# Finding the share of Na replaced by K at which Na (bcc) reaches a chosen density of states near the Fermi level

In this example we ask at which share of Na replaced by K the density of states near the Fermi level of Na (bcc) reaches 0.60 states/eV per atom, within 0.02 states/eV per atom. We answer the question with calculations using PW91 in Quantum ESPRESSO 7.5. The geometry of each crystal was fixed in advance by a relaxation with PBE. Only the settings 0, 25, 50, 75 and 100 % are available for the calculations.

To begin with, we try 75 %, and the result is 0.68 states/eV per atom.

So far the result is too high. To find out which direction lowers it, we try 50 % and obtain 0.61 states/eV per atom. The value agrees with the target of 0.60 states/eV per atom within the tolerance, which concludes the search after two runs.